Calculations with UPET, using PET-OMat-S, are employed to determine the pressure at which the minimum optical phonon frequency of Ba2TiSnO6 (Fm-3m) equals 127 cm⁻¹ to within 1 cm⁻¹. Calculations are, however, available only at 0, 2, 4, 6 and 8 GPa, so the answer must be drawn from these settings alone.

We begin at 0 GPa, which gives 118 cm⁻¹. 4 GPa is taken next, because the first run, made at the outermost setting, returned a value that was too low and so left only one direction open. The value at 4 GPa is 124 cm⁻¹. A linear estimate from the last two points places the target near 6.0 GPa, so the next run is at 6 GPa, the closest setting available. It gives 127 cm⁻¹. This agrees with the target of 127 cm⁻¹ to within the tolerance, and the search ends after three runs.